## Finding the pressure that gives Nb3Sb2 (R-3m) a wanted lattice parameter a

Using PET-OMat-S in UPET, the lattice parameter a of Nb3Sb2 (R-3m) is calculated at several values of the pressure until it comes to 5.80 Å, within 0.01 Å. The calculations are limited to 0, 1, 2 and 4 GPa, and no other settings are possible.

The first run, at 0 GPa, gives 5.85 Å. The value so far is too high. Since pressure usually shortens the lattice parameters, the next setting should lie on the side that corrects this, so the next run uses 2 GPa. It gives 5.83 Å. Drawing a straight line through the last two points puts the target near 5.0 GPa. We run at 4 GPa, the closest setting, and get 5.80 Å. With this, the target 5.80 Å is met within the tolerance. The search is complete.